Finding a match in band gap among crystals of space group P-4m2

The goal is to find, among 14 crystals of space group P-4m2, a crystal whose band gap is 0.68 eV to within 0.10 eV. The band gap was computed with HSE06 in VASP, candidate by candidate. The atomic positions and cells were relaxed with PBE first, and the calculations here were run on those structures. Known mean atomic mass for all candidates:

<table>
<tr><th>candidate</th><th>mean atomic mass (u)</th></tr>
<tr><td>HfGeO4</td><td>52.52</td></tr>
<tr><td>HfSiO4</td><td>45.10</td></tr>
<tr><td>AlInP2</td><td>50.94</td></tr>
<tr><td>Mn3AgN</td><td>57.34</td></tr>
<tr><td>Sb2AsP</td><td>87.35</td></tr>
<tr><td>AlGa2InSb4</td><td>96.04</td></tr>
<tr><td>ZrTi3O8</td><td>30.23</td></tr>
<tr><td>Be2TeS</td><td>44.42</td></tr>
<tr><td>MgZnS2</td><td>38.45</td></tr>
<tr><td>HfSnO4</td><td>60.20</td></tr>
<tr><td>Hg2TeS</td><td>140.21</td></tr>
<tr><td>LuNbO4</td><td>55.31</td></tr>
<tr><td>HfPbO4</td><td>74.95</td></tr>
<tr><td>Hf3TiS8</td><td>69.98</td></tr>
</table>

For crystals of space group P-4m2, earlier results suggest that those with a higher mean atomic mass mostly have a smaller band gap. That helps narrow down which candidate to try.

The first calculation is for MgZnS2. It gives 3.71 eV. Too high. Moving to a higher mean atomic mass, the next candidate is AlGa2InSb4 (96.04 u), which gives 0.63 eV. It's within the tolerance, so this is the one. Total: two runs.